At which biaxial strain in the (001) plane does the volume per atom of NbP (I4_1md) reach 15.775 Å³, within 0.020 Å³? I answered this with PBEsol calculations in Quantum ESPRESSO. The only settings available for runs are 0, +0.75, +1.5 and +2.25 %.

Starting at 0 %, I get 15.544 Å³. The result so far is too low. Since stretching a crystal usually gives it more volume, I moved to +1.5 %, which gives 15.789 Å³.

The target of 15.775 Å³ is met within the tolerance, and the search stops. An interpolation between the runs puts exactly 15.775 Å³ at about +1.414 %.